This section searches for the strain along [001] under uniaxial stress that brings the mean nearest-neighbour distance of SiO2 (rutile) to 1.7645 Å, within 0.0010 Å. All runs use PET-OMat-S in UPET 0.3.1. Our runs are limited to the settings -3, -2, -1 and 0 %.

The search starts at 0 %, where the result is 1.7737 Å.

The current value is too high, and stretching a crystal usually moves its atoms apart. The next setting is therefore -2 %. It returns 1.7559 Å.

A straight line through the last two runs reaches the target at about -1.0 %. The nearest available setting is -1 %, which gives 1.7647 Å.

This lies within the tolerance of the target, so the search ends after three runs.